Calculations with PBEsol in VASP 6.6.1 are used to find, among 10 crystals of space group Fm-3m, a crystal whose maximum zone-centre phonon frequency without LO shift equals 809.7 cm⁻¹ to within 20.0 cm⁻¹. Only one candidate is calculated at a time.

Earlier calculations provide the bulk modulus of every candidate, as summarised in the table below.

```
candidate  bulk modulus (GPa)
CaGe2PbO6              185.88
LaMg3                   39.78
Ba2TiTaO6              179.84
HfTiPb2O6              185.70
Sr6ZrO8                 92.96
K2GaAgF6                56.29
K2TaSbO6               185.43
Cs2PtBr6                11.21
Sr2HfGeO6              183.17
Sr2TiPbO6              152.68
```

Earlier results for crystals of space group Fm-3m show that those with a higher bulk modulus mostly have a higher maximum zone-centre phonon frequency without LO shift. This was used to guide the choice of candidates.

The search is started with LaMg3, which gives 229.9 cm⁻¹. As the value falls short of the target, a candidate with a higher bulk modulus is chosen, namely CaGe2PbO6 (185.88 GPa), which yields 799.3 cm⁻¹. This crystal is thus the one sought, and no further candidates were calculated. In total, two runs were made.